## Searching films that contain cadmium for a crystal with the wanted net spin moment per atom

Which of 8 films that contain cadmium has a net spin moment per atom of 0.6 μB, to within 0.1 μB? I answer it with PBEsol in Quantum ESPRESSO 7.5, one candidate after another. From earlier calculations, the candidates have the following values of density of states near the Fermi level.

```
candidate,crystal structure,film,DOS within 0.2 eV of the Fermi level (states/eV per atom)
Na2CdFeAs2(001),P-4m2,7.2 Å,0.71
Cd3Cu2O5(110),–,"9 Å, Cu at the surface",0.50
MnCdSeS(11-20),R3m,5.7 Å,0.36
MnCdTe2(11-20),P-3m1,6.2 Å,0.41
CdCoIrSi(110),P4mm,4.0 Å,1.19
CdCoO2(10-10),R-3m,5.3 Å,0.61
CdCoAs(100),P4/nmm,4.0 Å,0.97
Cd3Fe2O5(001),–,"12 Å, Fe at the surface",0.80
```

I let earlier results for films that contain cadmium guide the choice. In those, the net spin moment per atom is mostly smaller where the density of states near the Fermi level is higher.

1. I start with CdCoAs(100), which gives 0.3 μB.
2. Since the result lies below the target, I pick Na2CdFeAs2(001), whose density of states near the Fermi level is lower at 0.71 states/eV per atom. It gives 0.6 μB.

It falls within the tolerance, so this crystal is the one, found after two runs.